Tuning the electron affinity of AlInCu2O4 (P-3m1) by thickness of a film with (10-10) faces

The aim was to find the thickness of a film with (10-10) faces at which AlInCu2O4 (P-3m1) attained an electron affinity of 4.681 eV within 0.004 eV. Calculations were performed with PBEsol in CP2K. The calculations were carried out on structures relaxed with r2SCAN. Only the settings 5.3, 8, 10.6 and 13.3 Å were available for the calculations.

A first calculation was performed at 5.3 Å and yielded 4.540 eV. Since the opening run at an outermost setting fell short of the target, the search continued on the one remaining side, with 8 Å, which yielded 4.645 eV.

The previous step moved toward the target without reaching it. A run further along, at 13.3 Å, yielded 4.692 eV. Because the target lay between the results at 8 Å and 13.3 Å, the search continued at 10.6 Å, which gave 4.682 eV. With this value within the tolerance, the search ended.